## Share of Sn replaced by Cu required for a given density of states near the Fermi level in SnO (single layer)

At what share of Sn replaced by Cu does the density of states near the Fermi level of SnO (single layer) come to 0.325 states/eV per atom, within 0.010 states/eV per atom? Calculations with PBE+D3 in VASP answer this. The crystal structures were relaxed beforehand with PBEsol. The runs are restricted to 25, 50, 75 and 100 %.

At 75 % the result is 0.440 states/eV per atom. To learn which way lowers the value, which is too high, a second run at 100 % follows, with 0.455 states/eV per atom.

Reversing direction, the next run at 25 % yields 0.246 states/eV per atom. A straight line through the last two runs reaches the target at about 53 %, and the nearest available setting, 50 %, gives 0.330 states/eV per atom. This is within the tolerance of the target, and the search ends.